## A target Drude plasma energy among crystals with the rock-salt structure

There are 8 candidates, all crystals with the rock-salt structure. The goal is a Drude plasma energy of 3.6 eV, with a tolerance of 0.3 eV. Calculations use PBE in Quantum ESPRESSO, one crystal at a time.

Each candidate has a Fermi velocity from earlier calculations. These are listed below.

\begin{tabular}{lr}
\hline
candidate & mean Fermi velocity (×10⁵ m/s) \\
\hline
YBi & 6.984 \\
YS & 8.557 \\
HfN & 10.559 \\
TiC & 5.697 \\
TiN & 7.040 \\
NbC & 8.016 \\
TiGe & 3.498 \\
ZrN & 10.072 \\
\hline
\end{tabular}

Earlier results cover crystals with the rock-salt structure. In these, the Drude plasma energy is mostly higher where the Fermi velocity is higher. The search uses this as a guide.

The opening candidate, ZrN, yields 8.7 eV. The value lies above the target. A candidate with a lower Fermi velocity is needed. TiC, at 5.697 ×10⁵ m/s, gives 3.6 eV. This crystal meets the target of 3.6 eV. The search stops.